The band gap of GeAsSe (single layer) was to be brought to 1.642 eV, within 0.010 eV, by choosing the biaxial strain in its plane. Each run used LDA in Quantum ESPRESSO 7.5. The calculations used structures relaxed beforehand with PBEsol. Runs were possible only at 0, +1, +2 and +3 %.

Run 1 was made at 0 % and gave 1.827 eV. An initial value above the target, obtained at the limit of the range, left settings on only one side to try. Next was +1 %: 1.746 eV. A straight line through the two latest runs gave about +2.3 % for the target, so the next run was at +2 %, the closest available. It gave 1.641 eV. As this lay within the tolerance, the search stopped here, having used three runs.